### Search for a given band gap in crystals that contain gallium

The search covers 8 crystals that contain gallium for a band gap of 2.1 eV, within 0.2 eV. Each candidate is run separately with PBE in Quantum ESPRESSO. The geometries used here were relaxed with LDA beforehand.

The mean atomic mass of each candidate is already known:

```
candidate         mean atomic mass (u)
AlGaSbAs (Pm)                    73.35
ScGaInN3 (P2_1)                  45.25
GaBi (CsCl type)                139.35
Ga7InSb8 (P3m1)                  98.56
Ga5SbAs2P2 (R3m)                 68.22
ScGaO3 (R-3)                     32.54
YScGaN3 (P3m1)                   40.93
GaPO4 (P3_121)                   27.45
```

For crystals that contain gallium, earlier results suggest that the band gap is mostly smaller where the mean atomic mass is higher, so the choice follows the mean atomic mass. First up is AlGaSbAs, at 0.0 eV. Since the result falls short of the target, the next candidate is chosen with a lower mean atomic mass. This is ScGaO3, with a mean atomic mass of 32.54 u, and its calculation yields 4.5 eV. A straight line through the last two results puts the target at a mean atomic mass of about 54.31 u. Of those left, ScGaInN3 comes nearest (45.25 u) and gives 2.2 eV. The result meets the target of 2.1 eV, which ends the search with this crystal.